Our question concerns RbBr (CsCl type): for which biaxial strain in the (001) plane is its in-plane stress equal to 0.913 GPa, within a tolerance of 0.100 GPa? We answer it by calculation, using VASP 6.6.1 with PBEsol+D3(BJ). The calculations can be carried out only at the following settings: -2, -1, +1 and +2 %.

At +1 %, the calculated value is 0.461 GPa.
The value so far is too low. We know that more stretching needs more tensile stress, so the next setting to try is +2 %. It gives 0.896 GPa.
This is within the tolerance of the target, so the search ends here after two runs.